We look for the biaxial strain in the (0001) plane at which Ta2Nb2CN3 (P-6m2) has a density of 11.275 g/cm³, within 0.010 g/cm³, using SevenNet-l3i5 calculations in SevenNet. Calculations are available only at the following settings: -0.8, 0, +0.8 and +1.6 %.

A first calculation at 0 % yields 11.198 g/cm³. So far the result is too low. It is known that stretching a crystal usually lowers its density. The search therefore continues with −0.8 % and obtains 11.279 g/cm³. This lies within the tolerance of the target, so the search ends after two runs.